For Hf2Ti2CN3 (Cm), the question is which biaxial strain in the (001) plane brings the density to 9.757 g/cm³ within 0.020 g/cm³. Calculations with r2SCAN in VASP were used to find out. For this part of the report, the only settings that could be modelled were -0.8, 0, +0.8 and +1.6 %.

A first run was made at +0.8 %, and the result is 9.653 g/cm³. It is known that stretching a crystal usually lowers its density. As the result up to this point was too low, this pointed towards −0.8 %, which gave 9.876 g/cm³. A straight line through the last two runs reaches the target at about +0.05 %. The nearest available setting is 0 %, which gives 9.764 g/cm³. As this falls within the tolerance, no further runs were needed.

The runs are set out below in the order they were done.

```
strain (%),density (g/cm³)
0.8,9.653
-0.8,9.876
0,9.764
```